**Finding the biaxial strain in the (111) plane that gives ZnCu (CsCl type) a target Fermi velocity**

We determine the biaxial strain in the (111) plane at which ZnCu (CsCl type) has a Fermi velocity of 13.298 ×10⁵ m/s. The tolerance is 0.006 ×10⁵ m/s. Calculations use LDA as implemented in SIESTA. Calculations are available only at -1.5, -0.75, 0, +0.75 and +1.5 %.

We start at 0 %. This gives 13.266 ×10⁵ m/s. The result lies below the target. A second run at -0.75 % is needed to find the direction. It yields 13.302 ×10⁵ m/s. This agrees with the target within the tolerance, and the search ends. The exact value 13.298 ×10⁵ m/s corresponds to roughly -0.667 %, by interpolation between the runs.